This search targets a pressure of 0.6 GPa (within 0.1 GPa) for KMgF3 (cubic perovskite), varying the biaxial strain in the plane normal to [001]. All runs use PBE in the unnamed code. Runs can be performed at -3, -2.4, -1.8, -1.2 and −0.6 %, but not at any intermediate setting.

A first run at −3 % gives 3.2 GPa. The result so far is too high. Since stretching a crystal lowers the pressure in it, we move to −2.4 %, which gives 2.5 GPa. Drawing a straight line through the latest two points puts the target near −0.77 %. At −0.6 %, the closest setting, the result is 0.6 GPa. That result meets the target of 0.6 GPa within the tolerance, and we stop after three runs.